We want the pressure at which KNa2CuO2 (I4mm) has a minimum direct gap of 3.695 eV. A tolerance of 0.060 eV is allowed. The runs use HSE06 in Quantum ESPRESSO 7.5. The atomic positions and cells were first relaxed with r2SCAN. The available settings are 0, 4, 8 and 12 GPa. No other values can be run.

We start at 8 GPa. The result is 3.902 eV.

Too high. With one point the direction is unclear. A second run at 12 GPa gives 3.926 eV.

The last step went the wrong way. So the next run is on the other side, at 4 GPa. It gives 3.865 eV.

The direction is right, so we keep going. At 0 GPa, the result is 3.554 eV.

The neighbours 0 GPa and 4 GPa enclose the target of 3.695 eV. Still, neither result is within the tolerance. The best available setting is 0 GPa, with 3.554 eV. A linear estimate places the target at roughly 1.8 GPa.